### The mean nearest-neighbour distance of InCu4Bi (P-6m2) as a function of pressure

We search for the pressure that brings the mean nearest-neighbour distance of InCu4Bi (P-6m2) to 2.577 Å within 0.003 Å, using PET-OMat-S in UPET. Runs are available at 0, 4, 8 and 12 GPa and at no other setting.

Our first run uses 0 GPa and returns 2.597 Å. It is known that pressure usually brings the atoms closer together. As the present result is too high, the search continues with 8 GPa and finds 2.556 Å. The last two runs define a straight line that hits the target at about 3.9 GPa. We calculate at the nearest available setting, 4 GPa, which gives 2.576 Å. The result lies within the tolerance, which ends the search after three runs.